**Adjusting the pressure to set the mean nearest-neighbour distance of ZnSe (zinc blende)**

We sought the pressure at which ZnSe (zinc blende) had a mean nearest-neighbour distance of 2.441 Å, within 0.001 Å, and answered the question with r2SCAN+D3(BJ) in VASP 6.6.1. Calculations could be performed at 0, 0.5, 1 and 2 GPa, and at these settings alone.

The value obtained in the first run, at 0.5 GPa, was 2.435 Å. Because pressure usually brings the atoms closer together, and the value up to this point was too low, 0 GPa was taken as the next setting. It yielded 2.441 Å. This result met the target of 2.441 Å within the tolerance, which ended the search after two runs.